At which isotropic strain does the pressure of CdSe (wurtzite) come to -2.2 GPa, within 0.1 GPa? We determine this with PBE in the unnamed plane-wave code. Calculations are possible at +0.6, +1.2, +1.8, +2.4 and +3 % and at no intermediate or further settings.

Our first run uses +1.2 % and returns -1.5 GPa.

So far the result is too high, and compressing the lattice raises the pressure. The search therefore continues with +1.8 % and obtains -2.1 GPa. The value falls within the tolerance, and the search concludes here.